# Searching crystals of the CsCl type for a crystal of given lattice parameter a

The task is to find which of 13 crystals of the CsCl type reaches a lattice parameter a of 2.74 Å ±0.04 Å. Candidates are run one by one with HSE06 in VASP. For all candidates the mean atomic mass is known already:

| candidate | mean atomic mass (u) |
|---|---|
| MnSi | 41.51 |
| GaRu | 85.40 |
| TiPt | 121.47 |
| CuAu | 130.26 |
| CuPd | 84.98 |
| CaSe | 59.52 |
| AuPt | 196.03 |
| AuPd | 151.69 |
| SnTe | 123.16 |
| SrSe | 83.30 |
| CoSi | 43.51 |
| CuAg | 85.71 |
| AlRu | 64.03 |

Among crystals of the CsCl type, those with a higher mean atomic mass have mostly had a larger lattice parameter a in earlier results. That guides which candidate to try.

First candidate CuAg, result 3.10 Å. Too high. A lower mean atomic mass should help, so MnSi (41.51 u) comes next and yields 2.75 Å. It matches 2.74 Å, which ends the search after two runs.